The volume per atom of NaF (rock salt) should come to 11.678 Å³, within 0.070 Å³. Runs with PBEsol in Quantum ESPRESSO search for the pressure that gives it. Runs are possible only at 0, 2, 4 and 8 GPa.

Starting at 0 GPa gives 12.538 Å³.

The value so far is too high. Since pressure lowers the volume per atom, the next run uses 2 GPa, which gives 12.075 Å³.

A straight line through the two latest runs hits the target at about 3.7 GPa. At 4 GPa, the nearest available setting, the result is 11.691 Å³.

This meets the target of 11.678 Å³ within tolerance, and no further runs are needed.

In order of execution, the runs described above were:

```
pressure (GPa),volume per atom (Å³)
0,12.538
2,12.075
4,11.691
```